Target: a volume per atom of 11.92 Å³ within 0.90 Å³, among 14 crystals of space group R3m. Each candidate is calculated in turn with rev-vdW-DF2 in Quantum ESPRESSO. Candidates and their known mean atomic mass:

\begin{tabular}{lr}
\hline
candidate & mean atomic mass (u) \\
\hline
PdBrCl & 74 \\
RuPbN2 & 84 \\
PbIBr & 138 \\
Si4Ge2PbC3 & 50 \\
Si7GeC6 & 24 \\
ScGeSbSe4 & 79 \\
SrPbPI & 113 \\
NbS2 & 52 \\
SrPbAsI & 124 \\
CuBiNCl & 80 \\
TaSeS & 97 \\
CuPbTeS & 108 \\
SrPbSbI & 136 \\
GePbTeC & 105 \\
\hline
\end{tabular}

For crystals of space group R3m, earlier results link a higher mean atomic mass mostly to a larger volume per atom. The choice of candidates follows this.

For GePbTeC, the first candidate, volume per atom is 21.66 Å³.

The result is too high, which points to a lower mean atomic mass. The next candidate is therefore PdBrCl, with a mean atomic mass of 74 u, and it gives 22.38 Å³.

For PdBrCl the value went the wrong way, so mean atomic mass is not the only factor. Continuing. To bring the result down, Si7GeC6 was taken next, as its mean atomic mass of 24 u is lower. It gave 12.03 Å³.

Close enough to 11.92 Å³, so this is the crystal sought.